At which pressure does Ti6Nb2Si7Ge (Pmmm) have a mean nearest-neighbour distance of 2.5890 Å? A deviation of up to 0.0005 Å is accepted. The search uses r2SCAN calculations run in VASP. The set of accessible settings is limited to 0, 2, 4 and 6 GPa.

The search starts at 0 GPa. The result is 2.5956 Å. Status: the value is too high. Known relation: pressure usually brings the atoms closer together. Next setting: 2 GPa. Result: 2.5924 Å. By a straight line through the last two points, the target lies near 4.1 GPa. 4 GPa is the nearest setting available. It yields 2.5888 Å. This matches the target of 2.5890 Å closely enough. The search ends.